# Among crystals of space group Cmcm that contain chlorine, one crystal with the wanted band gap

The aim is to find, among 10 crystals of space group Cmcm that contain chlorine, one with a band gap of 3.83 eV within 0.20 eV. Candidates are calculated one at a time with HSE06@PBE in GPAW. The crystal structures had been relaxed beforehand with a different method, PBE.

For all candidates the mean atomic mass is known in advance, as listed here.

```
candidate,mean atomic mass (u)
AlCl3,33
NaClO4,20
LiClO4,18
CsNaCl2,57
CsAu2Cl3,106
CsInCl2,80
CsAgCl2,78
LiH2ClO,12
NaH2ClO,15
NaLiH4Cl2O2,14
```

The choice is guided by earlier results for crystals of space group Cmcm that contain chlorine: in these, a higher mean atomic mass mostly accompanies a smaller band gap.

The first candidate is AlCl3, whose band gap comes out as 4.37 eV. The value lies above the target. The next candidate has a higher mean atomic mass: CsNaCl2, at 57 u, which gives 5.94 eV. With CsNaCl2, the value moved the wrong way, despite the guide. The mean atomic mass does not account for everything, and further candidates are calculated. Since the result is too high, CsAu2Cl3 is chosen next for its higher mean atomic mass of 106 u. The result is 2.89 eV. The last two results, joined by a straight line, point to a mean atomic mass near 91 u. The closest remaining candidate, CsInCl2 (80 u), gives 2.67 eV. The result for CsInCl2 moved away from the target, contrary to the rule of thumb. The mean atomic mass therefore does not decide the matter alone. The search continues. As the value is below the target, CsAgCl2 is tried next, having a lower mean atomic mass (78 u). It yields 3.79 eV. This lies within the tolerance of the target, and the crystal is the one looked for. The search ends after five runs.